The question is which of 11 crystals of space group P6_3/mmc reaches a maximum zone-centre phonon frequency without LO shift of 127.67 cm⁻¹ within 10.00 cm⁻¹. Each candidate gets its own revPBE calculation in SIESTA.

For reference, here is the volume per atom of every candidate from earlier calculations.

```
candidate  volume per atom (Å³)
Hf2SN2                     14.6
K3Sb                       45.8
InAu2                      20.4
NiIrSi                     12.5
NiPtSi                     13.0
K3P                        37.7
ScN                        13.8
NaNbS2                     18.6
Al                         16.4
K3Bi                       48.3
NiPdSi                     13.0
```

Among crystals of space group P6_3/mmc, a larger volume per atom has mostly gone with a lower maximum zone-centre phonon frequency without LO shift in earlier results, so I let that guide which candidate to try.

I start with NiIrSi, which gives 384.23 cm⁻¹. The result is too high. Next is K3P, whose volume per atom is larger at 37.7 Å³, and it gives 166.55 cm⁻¹. Going by a straight line through the last two results, the target lies near a volume per atom of 42.2 Å³. The closest remaining candidate is K3Sb, at 45.8 Å³, which gives 131.49 cm⁻¹. This crystal meets the target within the tolerance, and I stopped after three runs.